### A screen of crystals of space group Imm2 that contain arsenic for a desired lattice parameter a

Calculations with revPBE in SIESTA 5.4.2 are used to search 11 crystals of space group Imm2 that contain arsenic for one whose lattice parameter a comes to 4.455 Å, allowing a deviation of 0.020 Å, with one candidate calculated at a time.

The table below lists the candidates together with their mean atomic mass, which is already known.

```
candidate   mean atomic mass (u)
Al3Sb2As                   66.56
GaB2As3                    52.68
Ga2InAsP2                  65.19
GaIn2As2P                  80.03
AlGa2AsP2                  50.55
GaIn2As2N                  77.20
Al3SbAs2                   58.76
Al3As2P                    43.63
Al3As2N                    40.80
GaIn2SbAs2                 95.16
Ga2SbAsP2                  66.35
```

Among crystals of space group Imm2 that contain arsenic, a higher mean atomic mass has mostly gone together with a larger lattice parameter a in earlier results, which provides a guide for the search. The first candidate is Al3SbAs2, and its lattice parameter a is calculated to be 4.207 Å. Because the value is below the target, GaIn2As2N is tried next, since its mean atomic mass of 77.20 u is higher. It returns 3.995 Å. The outcome for GaIn2As2N goes against the rule of thumb, since it lies further from the target, and so the mean atomic mass cannot be all that matters. The search carries on. With the value too low, the next choice is GaIn2SbAs2, which has a higher mean atomic mass of 95.16 u and gives 4.443 Å. It follows that this is the crystal being looked for, found after three runs.